This workflow searches for the biaxial strain in the (001) plane that brings the volume per atom of Ti2Al2RhRu3 (P4/mmm) to 13.6 Å³ (tolerance 0.1 Å³). Each run is an r2SCAN calculation in VASP. Calculations can be carried out only at -2, -1, 0, +1 and +2 %, so any answer is restricted to these settings.

At 0 %, the initial run yields 14.0 Å³.

At this point the result is too high. It is known that stretching a crystal usually gives it more volume, so the search moves to -1 %, obtaining 13.8 Å³.

The last two runs, joined by a straight line, point to about -2.0 %. Running at the nearest available setting, -2 %, gives 13.6 Å³.

That is within the tolerance of the target value, and no further runs are needed.